Target: a band gap of 5.743 eV ± 0.200 eV, sought among 15 crystals that contain oxygen. Each candidate is a separate PBE calculation in ABINIT 10.8.3. The calculations use structures previously relaxed with a different method, PBEsol. The table below gives the known mean atomic mass for every candidate.

```json
[
  {"candidate": "TaNbO5 (P2_1/m)", "mean atomic mass (u)": 50.55},
  {"candidate": "Ca2CuCl2O2 (I4/mmm)", "mean atomic mass (u)": 35.23},
  {"candidate": "Ca6HfO8 (Fm-3m)", "mean atomic mass (u)": 36.46},
  {"candidate": "TiSiN2O (Cm)", "mean atomic mass (u)": 23.99},
  {"candidate": "TeO3 (R-3c)", "mean atomic mass (u)": 43.90},
  {"candidate": "VPbCO (P3m1)", "mean atomic mass (u)": 71.54},
  {"candidate": "LiH2ClO (Cmcm)", "mean atomic mass (u)": 12.08},
  {"candidate": "YGa2InO6 (P-3m1)", "mean atomic mass (u)": 43.92},
  {"candidate": "TiO2 (P6_222)", "mean atomic mass (u)": 26.62},
  {"candidate": "CaTiO3 (I4/mcm)", "mean atomic mass (u)": 27.19},
  {"candidate": "Ag2O (antifluorite)", "mean atomic mass (u)": 77.25},
  {"candidate": "Sr2HfNbO6 (P4/mmm)", "mean atomic mass (u)": 54.26},
  {"candidate": "CaZn2CdO4 (Amm2)", "mean atomic mass (u)": 43.41},
  {"candidate": "PbZrO3 (P4mm)", "mean atomic mass (u)": 69.28},
  {"candidate": "ZrTiO4 (P2_1/m)", "mean atomic mass (u)": 33.85}
]
```

Earlier results for crystals that contain oxygen show that those with a higher mean atomic mass mostly have a smaller band gap, and this guided the choice of candidates.

Starting with PbZrO3, the calculated band gap is 2.222 eV. As the result falls short of the target, the next candidate has a lower mean atomic mass. ZrTiO4 (33.85 u) yields 3.497 eV. Too low. Moving to a lower mean atomic mass, the search takes LiH2ClO, at 12.08 u, which returns 5.687 eV. The result lies within the tolerance, which makes this the crystal being looked for.